This section follows a search for the strain along [0001] under uniaxial stress at which the density of WC (WC type) equals 15.27 g/cm³ within 0.02 g/cm³, using PBE in VASP 6.6.1. It is worth keeping in mind that the runs are limited to a fixed set of settings, namely -2.4, -1.2, 0, +1.2 and +2.4 %.

At 0 %, the starting point, the result is 15.50 g/cm³.

Our current result is too high. We know from physics that stretching a crystal usually lowers its density. This points to +2.4 % as the next setting, and the calculation gives 15.27 g/cm³.

The result therefore meets the target of 15.27 g/cm³ within the tolerance, and we end the search.